**A search over the strain along [11-20] under uniaxial stress for a chosen mean nearest-neighbour distance of La2O3 (P-3m1)**

For La2O3 (P-3m1), the goal is a mean nearest-neighbour distance of 2.418 Å within 0.001 Å, and PBEsol calculations in VASP are used to find the strain along [11-20] under uniaxial stress that achieves it. Runs were possible at 0, +1, +2 and +3 % and at no other settings, which limits the question to these points.

The first run, at +1 %, gives 2.413 Å. The value is too low. Because one run cannot indicate the direction, a second one at +2 % is needed, and it gives 2.409 Å. Following a linear estimate of about −0.3 % from the last two runs, we take the closest available setting, 0 %, which gives 2.418 Å. This lies within the tolerance, so the search ends here.

For reference, the runs discussed so far are gathered below in the sequence in which they were performed.

| strain (%) | mean nearest-neighbour distance (Å) |
|---|---|
| 1 | 2.413 |
| 2 | 2.409 |
| 0 | 2.418 |